A screen of crystals of space group P4/mmm by transverse speed of sound

We looked among 12 crystals of space group P4/mmm for one whose transverse speed of sound came to 1.87 km/s, within 0.10 km/s, calculating one candidate after another with PBEsol in GPAW.

Below are the candidates together with their volume per atom, as found in earlier calculations.

```
candidate  volume per atom (Å³)
TiVB2                    10.407
TiNbRu2                  14.746
Ba3GeSe4                 32.539
CoNiSn2                  15.150
CsGeI2Cl                 36.283
TaMoC2                   10.578
TiAl5Rh                  15.934
Ti2RuMo                  14.697
Li6BiSb                  17.893
TiNbCN                   10.183
PbSnS2                   24.654
Al3Ag                    16.293
```

Previous calculations on crystals of space group P4/mmm had shown a tendency for the transverse speed of sound to be lower when the volume per atom was larger. That tendency guided which candidate came next.

First came TiAl5Rh, and its transverse speed of sound turned out to be 4.01 km/s. The value was too high, pointing to a larger volume per atom. The next candidate, Ba3GeSe4 with 32.539 Å³, gave 2.12 km/s. Joining the last two results with a straight line suggested a volume per atom near 34.735 Å³. CsGeI2Cl, at 36.283 Å³, was the nearest remaining choice and gave 1.75 km/s. The search ended without a match. Judging by the results so far and the rule that had guided the search, the crystal we wanted should have had a volume per atom between 32.539 Å³ and 36.283 Å³, yet none of the untried candidates fell in that range. The closest result, after three runs, was that of CsGeI2Cl, at 1.75 km/s.